**Finding a given band gap among crystals of four elements**

Goal: a band gap of 5.6 eV, within 0.2 eV, among 14 crystals of four elements. Method HSEsol, program VASP 6.6.1, one crystal per run. Before the runs, all structures had been relaxed with r2SCAN.

Mean atomic mass is available for every candidate:

```
candidate	structure	mean atomic mass (u)
Sr2MnWO6	Fm-3m	51.00
TiAl2PbO6	P4/mmm	40.50
ZrPtSn2Se8	C2/m	96.29
ScAl3Ga4N8	Pm	32.30
Mg2SiGeO6	R3	24.53
KGe2BiO6	I-42m	48.93
AlGaIn2P4	Cm	56.28
GaIn5SbAs5	P3m1	95.02
CaFeSbF	P4/nmm	59.17
LaScAl2O6	P-3m1	33.38
Rb2NaSbCl6	Fm-3m	52.84
Ba2VInO6	Fm-3m	53.64
Hg2Pb4SeS5	P3m1	122.44
GeSnTeSe	R3m	99.48
```

Guide for the search: in earlier results for crystals of four elements, band gap mostly falls as mean atomic mass rises, a higher mean atomic mass going with a smaller band gap.

Rb2NaSbCl6 first. Result 3.8 eV. This is too low, so the next candidate has a lower mean atomic mass: Mg2SiGeO6, with 24.53 u. It gives 5.6 eV. That meets the target of 5.6 eV, so this crystal is the one looked for. Stopped after two runs.